Search over strain along [001] under uniaxial stress for a wanted transverse strain in ThGa (Pnma)

Which strain along [001] under uniaxial stress brings the transverse strain of ThGa (Pnma) to -0.208 % within 0.040 %? PBEsol runs in the unnamed plane-wave code decide it. Only -1.5, -0.75, +0.75 and +1.5 % are available as settings.

The first setting, -0.75 %, gives 0.212 %.

Because a crystal that is stretched in one direction usually shrinks across it and the current value is too high, +0.75 % is tried next. It gives -0.207 %.

This lies within tolerance. No further runs are needed.